This exercise looks for an effective hole mass of 1.29 mₑ, within 0.07 mₑ, among 11 crystals that contain copper. Candidates are run one after the other with GFN1-xTB in tblite 0.8.0.

Known values of the band gap from earlier calculations are given for all candidates in the table below.

```
candidate,structure,band gap (eV)
Cu2IBr,Pmc2_1,2.411
Cu2HgI4,I-42m,2.874
CuCl,zinc blende,1.755
Cu3AgBr4,P-43m,2.099
Cu5AuCl6,R3,0.978
CuCl,wurtzite,1.786
Cu5AgI6,Pm,2.626
Cu6BrCl5,P31m,1.849
Cu3I2Br,Cc,2.480
CdCu2I4,I-42m,2.568
Cd2CuAg3I8,C2,2.674
```

Within crystals that contain copper, earlier results show that the effective hole mass is mostly smaller when the band gap is larger. Candidates are chosen with this in mind.

First we calculate Cu3AgBr4: the effective hole mass is 2.31 mₑ. Since the value is above the target, the next choice is Cu2HgI4, whose band gap is larger at 2.874 eV. The result is 1.34 mₑ. This crystal is the one that was looked for, and the search ends.